I want the volume per atom of CoGe (C2/m) to come to 12.920 Å³, within 0.020 Å³, and I search for the biaxial strain in the (001) plane that achieves this with PET-MAD-S 1.6 calculations in UPET 0.3.1. Runs are available at 0, +0.8, +1.6 and +2.4 % and at no other setting.

My first run, at +2.4 %, gives 13.384 Å³. The value so far is too high. Since stretching a crystal usually gives it more volume, I know which side to search on, and I try +0.8 % next. It gives 13.087 Å³. The linear estimate from the last two runs is about −0.10 %. I use 0 %, the nearest available setting, which gives 12.932 Å³. That is close enough to 12.920 Å³, and the search ends.

The following table gathers the runs described above, listed in the order I ran them.

| strain (%) | volume per atom (Å³) |
|---|---|
| 2.4 | 13.384 |
| 0.8 | 13.087 |
| 0 | 12.932 |